Finding the strain along [110] under uniaxial stress that gives BaSnO3 (cubic perovskite) a target uniaxial stress

For BaSnO3 (cubic perovskite), the strain along [110] under uniaxial stress is varied until the uniaxial stress reaches 2.1 GPa within 0.4 GPa. Each run is a PBEsol calculation in GPAW 26.7.0. No values are stored for settings other than -1.5, -0.75, +0.75 and +1.5 %.

First, at −1.5 %: −3.7 GPa. The value so far is too low. Since more stretching needs more tensile stress, the next run uses −0.75 %, which gives −1.8 GPa.

Drawing a straight line through the last two results puts the target near +0.79 %. The closest setting on offer, +0.75 %, gives 1.8 GPa. With the target of 2.1 GPa met within the tolerance, the search ends.